Which shear strain between [001] and [110] gives Si3N4 (I-43d) the wanted minimum direct gap

This entry records a search over shear strain between [001] and [110] for Si3N4 (I-43d). The target is a minimum direct gap of 5.40 eV, within 0.01 eV, and each run is an HSE06@PBE calculation in GPAW. Before these calculations I relaxed the structures with PBE. The available runs cover 0, +1.12, +2.25 and +3.38 % and nothing in between.

My first calculation is at +2.25 %. It gives 5.50 eV. Since the result is too high and one point gives no direction, I add a run at +3.38 %. It gives 5.41 eV. That is close enough, so no further runs were needed.